## Adjustment of the lattice parameter a of SiGe3O8 (P2/m) by variation of share of Ge replaced by Sn

At which share of Ge replaced by Sn does SiGe3O8 (P2/m) attain a lattice parameter a of 4.37 Å, within 0.01 Å? The question was addressed by a series of PBEsol calculations in GPAW. Only the settings 0, 33.3, 66.7 and 100 % can be used for the runs.

The first run, at 100 %, gave 4.60 Å. A value that was too high was obtained with the first run, which used an extreme setting. Settings on one side only are left to be tried. 33.3 % was run next and yielded 4.45 Å. The change was in the right direction but insufficient, and 0 % was therefore tried next, yielding 4.37 Å. The required value of 4.37 Å is reproduced within the tolerance. No further settings were tried.